Target shear modulus among crystals that contain indium

We search 16 crystals that contain indium for a shear modulus of 64.6 GPa within 3.0 GPa. The shear modulus of each candidate is calculated separately with MACE-MPA-0 in MACE.

Earlier calculations provide the formation energy for every candidate. The following table collects these values.

```
candidate     structure  formation energy (eV/atom)
GaInB2N4           P2/m                       −0.37
In3Ni2Ag           Cmmm                       −0.10
Sc3AlGaInN6          Cm                       −1.09
In3BN4            P-43m                       −0.01
In5Sb2As2P           Cm                       −0.18
La2InCu          P4/mmm                       −0.33
AlInO3             Imma                       −2.36
GaIn3P4           P-43m                       −0.27
Ga4In4Sb3As5       P3m1                       −0.21
AlInB2O6            R-3                       −2.55
AlGa3In4N8          P-4                       −0.32
Ga3In2Sb2As3         Cm                       −0.22
ScIn3O6              Pc                       −2.17
Sc2GaInO6            Cm                       −2.69
Ga3In5Ir4         P-43m                       −0.19
GaIn2Sb3             Pm                       −0.13
```

The choice of candidates is guided by earlier results for crystals that contain indium. In these, the shear modulus is mostly lower when the formation energy is higher. The first candidate is GaIn3P4, with a shear modulus of 31.3 GPa. The value lies below the target. The next choice is ScIn3O6, with a lower formation energy of −2.17 eV/atom. It gives 69.3 GPa. The result is above the target. A higher formation energy is chosen next: Sc3AlGaInN6, with −1.09 eV/atom, which gives 111.9 GPa. The rule of thumb fails for Sc3AlGaInN6, whose result moved away from the target. The formation energy does not account for everything. Since the value is too high, AlGa3In4N8 is taken next for its higher formation energy of −0.32 eV/atom. The result is 63.2 GPa. This crystal is the one that was sought. Its value matches the target of 64.6 GPa within the tolerance.